Setting the strain along [001] under uniaxial stress to match a wanted electronic permittivity for GaP (zinc blende)

Goal of this workflow: an electronic permittivity of 10.772 (within 0.010) for GaP (zinc blende), reached by adjusting the strain along [001] under uniaxial stress. Each run is a PBEsol calculation in Quantum ESPRESSO. The set of settings that can be run is fixed to 0, +1.5, +3 and +4.5 %.

Running at +1.5 % first, we obtain 10.682. Too low so far. A second run at 0 % will show which direction to take, and it gives 10.621. That moved away from the target. We go the other way, to +4.5 %, and get 10.906. The last two results, joined by a straight line, point to about +2.4 %. Running at the nearest available setting, +3 %, gives 10.777. That is close enough to 10.772, and the search ends after four runs.